### Matching a desired volume per atom within crystals that contain oxygen

Among 11 crystals that contain oxygen, we look for one with a volume per atom of 10.94 Å³ within 0.30 Å³. The volume per atom is calculated for one candidate at a time with MACE-MPA-0 in MACE. The mean atomic mass is available for all candidates and appears in the following table.

| candidate | structure | mean atomic mass (u) |
|---|---|---|
| PbO | NiAs type | 111.60 |
| Na2SO4 | Fddd | 20.29 |
| Bi2O3 | P2_1/c | 93.19 |
| SiGeO4 | C2/m | 27.45 |
| BaRuSnPbO6 | I-4 | 66.03 |
| Sr2PtS2O2 | Imm2 | 66.63 |
| CsKSnH6O6 | R3 | 26.18 |
| Sr2FeNiO6 | P4/mmm | 38.58 |
| SrSn2PbO6 | I-42m | 62.82 |
| Hf3Si2GeSn2O16 | Pmm2 | 48.24 |
| HfO2 | P3_121 | 70.16 |

For crystals that contain oxygen, earlier results link the mean atomic mass to the volume per atom. Those with a higher mean atomic mass mostly have a larger volume per atom. The search makes use of this trend.

Starting with Bi2O3, the result is 17.24 Å³.

Since the value is too high, Hf3Si2GeSn2O16 is taken next for its lower mean atomic mass of 48.24 u. The result is 11.08 Å³.

This crystal is the one that was sought. Its value matches the target of 10.94 Å³ within the tolerance.